The strain along [0001] under uniaxial stress is varied for CoPdO2 (R-3m). The aim is a volume per atom of 10.063 Å³, with a tolerance of 0.009 Å³. The unnamed code computes each run with HSE06. Only the following settings can be computed: -2, -1, 0, +1 and +2 %.

We start at 0 %. The result is 10.153 Å³. The value so far is too high. We know that stretching a crystal usually gives it more volume. The next setting is therefore −1 %. It gives 10.107 Å³.

A straight line through the last two runs reaches the target at about −2.0 %. The nearest available setting is −2 %. It gives 10.066 Å³. This is close enough. The search is complete after three runs.

Below is the complete list of runs, in the order in which they were done.

| strain (%) | volume per atom (Å³) |
|---|---|
| 0 | 10.153 |
| −1 | 10.107 |
| −2 | 10.066 |